# The elastic constant C13 of crystals that contain indium and the search for a target value

Which of 10 crystals that contain indium has an elastic constant C13 of 98.18 GPa, within 3.00 GPa? We calculated the elastic constant C13 with vdW-DF-cx in SIESTA 5.4.2, one candidate at a time.

Earlier calculations provide the formation energy for all candidates. The table lists them.

| candidate | structure | formation energy (eV/atom) |
|---|---|---|
| GaIn3Sb2As2 | R3m | -0.133 |
| ScInN2 | R-3m | -1.218 |
| GaInS2 | R3m | -0.684 |
| Sc2AlInN4 | P4/mmm | -1.478 |
| AlInPCl | R3m | -0.609 |
| Ga3InTe2Se2 | P3m1 | -0.422 |
| GaInS2 | P-6m2 | -0.736 |
| InSe | R3m | -0.501 |
| GaInTe2 | P-6m2 | -0.299 |
| Sc2GaInSe6 | R3 | -1.113 |

The choice of candidates followed a trend from earlier results for crystals that contain indium. In these, the elastic constant C13 mostly falls as the formation energy rises.

For GaInTe2, the first candidate, the elastic constant C13 is 14.27 GPa.

The value is too low. The next candidate, ScInN2, has a lower formation energy of -1.218 eV/atom and gives 98.86 GPa.

This crystal meets the target of 98.18 GPa, and the search ends.